### A search among films that contain oxygen for a wanted value of electron affinity

Among 9 films that contain oxygen, I looked for one with an electron affinity of 3.528 eV (within 0.200 eV), calculating candidates one by one with PBEsol in GPAW. The geometries used here come from an earlier relaxation with r2SCAN.

The band gap of each candidate is known from earlier calculations and is listed below.

```
candidate       crystal structure                    film  band gap (eV)
MgO(001)                        –  8 Å, Mg at the surface           3.80
Li2GeO3(100)               Cmc2_1                   9.7 Å           3.85
ZrHfTi2O8(010)               Imm2                  10.1 Å           1.82
LaCuO2(11-20)                R-3m                   9.6 Å           1.89
PbHBrO(100)                  Pnma                  10.9 Å           2.68
HfSnO4(100)                P2_1/m                  11.3 Å           2.02
TiO2(010)                    Pbca                   9.2 Å           2.44
CaSO4(001)                   Cmcm                  10.5 Å           5.52
MgZnO2(001)                     –  8 Å, Zn at the surface           1.36
```

The choice of the next candidate is guided by earlier results for films that contain oxygen, in which a larger band gap mostly coincided with a smaller electron affinity.

For the first candidate, Li2GeO3(100), the electron affinity comes out as 2.272 eV. Too low, so PbHBrO(100) was next, as its band gap of 2.68 eV is smaller. The result was 3.627 eV. This crystal is accordingly the one that was being looked for, and no further candidates need to be examined.